The runs below search for the pressure that gives HfPtTe2Se2 (P2/m) a lattice parameter c of 6.20 Å, allowing 0.03 Å either way. They were done with r2SCAN in VASP. Within this data set, results can only be looked up at 0, 1.5, 3 and 6 GPa.

At 3 GPa, the first calculation gives 6.06 Å. The value so far is too low. Since pressure usually shortens the lattice parameters, the next run uses 0 GPa, which gives 6.50 Å. A straight line through the last two runs reaches the target at about 2.0 GPa. The nearest available setting is 1.5 GPa, which gives 6.21 Å. The result is within the tolerance, so the search stops here.